### Finding the biaxial strain in the (0001) plane that gives CuRhO2 (R-3m) the wanted volume per atom

We look for the biaxial strain in the (0001) plane that gives CuRhO2 (R-3m) a volume per atom of 12.09 Å³, within 0.03 Å³, using PBE calculations in VASP. The settings that can be run are 0, +1.2, +2.4 and +3.6 %, and nothing in between.

We start at +3.6 % and obtain 12.61 Å³. So far the result is too high, and it is known that stretching a crystal usually gives it more volume. The search therefore continues with +2.4 % and obtains 12.43 Å³. Next, a linear estimate from the last two runs gives about +0.1 %, so the run is made at 0 %. It gives 12.07 Å³. The target of 12.09 Å³ is now met within the tolerance, and the search is complete.